Which of these 14 crystals of three elements reaches a density of 5.2 g/cm³, to within 0.3 g/cm³? To find out, we run PET-OMAD-S calculations in UPET 0.3.1, one crystal after another. The following table gives the mean atomic mass of each candidate, known before the search starts.

| candidate | mean atomic mass (u) |
|---|---|
| WMo3N2 (Cm) | 83.28 |
| GaB2P3 (I-4m2) | 30.71 |
| TaVF (Cm) | 83.63 |
| ZrTaC2 (Pmmm) | 74.05 |
| TiNb4Ru5 (P4/mmm) | 92.48 |
| TlPbBr3 (Pnma) | 130.26 |
| LaScAs2 (P4/mmm) | 83.43 |
| Y3Sc4N7 (Cm) | 38.90 |
| Hf2NbO6 (P-3m1) | 60.65 |
| Sn2Se6C (C222) | 80.36 |
| BaCdO2 (P4/mmm) | 70.43 |
| MgB2C2 (P-3m1) | 13.99 |
| LiTiPd2 (Heusler) | 66.91 |
| MgZn7O8 (P3m1) | 38.12 |

The search draws on a trend seen in earlier results for crystals of three elements: a higher mean atomic mass mostly comes with a higher density. First up is LiTiPd2. The calculation gives a density of 7.9 g/cm³. That is too high, so we move to a crystal with a lower mean atomic mass: MgZn7O8, at 38.12 u. It gives 5.4 g/cm³. That matches 5.2 g/cm³ within the tolerance, so this crystal is the one, found after two runs.